HfTiSnPbO6 (F-43m): finding the pressure that gives the wanted lattice parameter a

I wanted the pressure at which HfTiSnPbO6 (F-43m) has a lattice parameter a of 7.930 Å, to within 0.007 Å. To find it, I ran PBEsol in GPAW 26.7.0. Runs are possible at 0, 3, 6 and 9 GPa and at no other settings.

I started at 0 GPa, which gives 8.025 Å. The result so far is too high. Since pressure usually shortens the lattice parameters, I moved to 3 GPa, which gives 7.984 Å.

Drawing a straight line through the last two results puts the target near 7.0 GPa. So next is 6 GPa, giving 7.945 Å. I kept going the same way, to 9 GPa, and got 7.909 Å. The two neighbouring settings 6 GPa and 9 GPa enclose the target of 7.930 Å, but both results miss it by more than the tolerance. The best I have is 6 GPa, which gives 7.945 Å. By linear interpolation, the target would sit at about 7.3 GPa.

All runs mentioned so far, in the order I made them:

<table>
<tr><th>pressure (GPa)</th><th>a (Å)</th></tr>
<tr><td>0</td><td>8.025</td></tr>
<tr><td>3</td><td>7.984</td></tr>
<tr><td>6</td><td>7.945</td></tr>
<tr><td>9</td><td>7.909</td></tr>
</table>